For SiGe2C (Pmn2_1), we look for the share of Ge replaced by Sn at which the lattice parameter c comes to 4.855 Å, allowing a deviation of 0.020 Å. Each run uses r2SCAN in VASP. Calculations are available only at the following settings: 0, 37.5, 50, 87.5 and 100 %.

A first calculation at 100 % returns 5.311 Å. Here the first result is too high, and it came from an extreme setting. That leaves settings on one side only. Taking 50 % next, we obtain 5.032 Å. The linear estimate from the last two runs is about 18 %. Taking the nearest setting, 0 %, we find 4.862 Å. With this result inside the tolerance, the search ends after three runs.